Matching a chosen formation energy within a set of crystals that contain aluminium

We want to find, among 14 crystals that contain aluminium, one with a formation energy of -0.781 eV/atom give or take 0.050 eV/atom. Each candidate is calculated in turn using GPAW with MS2. The table below lists the volume per atom of each candidate, taken from earlier calculations.

```
candidate            volume per atom (Å³)
AlIr (CsCl type)                    13.37
Zr3Al3Cu2Pt (P-62m)                 16.78
Y2ScAlO6 (P-6m2)                    12.65
AlCuNF (P3m1)                       11.78
Zr3Al3Cu2Rh (P-62m)                 16.66
AlPd (CsCl type)                    14.20
Al2PN (R3m)                         15.07
Al4SeCN2 (I-42m)                    13.16
GaAlP2 (R3m)                        20.62
AlSb (zinc blende)                  29.27
VAlRe2 (F-43m)                      14.02
Al4CN2O (I-42m)                     10.85
Al2GaAsP2 (Imm2)                    21.32
Al2GaP3 (I-4m2)                     20.58
```

For crystals that contain aluminium, earlier calculations suggest that volume per atom and formation energy tend to rise together. The choice of the next candidate follows this trend.

1. We start with Zr3Al3Cu2Pt, which gives -0.686 eV/atom.
2. Too high, so we pick a candidate with a smaller volume per atom. Zr3Al3Cu2Rh has 16.66 Å³ and gives -0.616 eV/atom.
3. The rule of thumb did not hold for Zr3Al3Cu2Rh, whose result moved away from the target. So volume per atom alone does not decide it. We need to come down, so we try Al2PN, whose volume per atom of 15.07 Å³ is smaller. The calculation gives -0.749 eV/atom.

The result of -0.749 eV/atom for Al2PN is within tolerance, and the search ends here after three runs.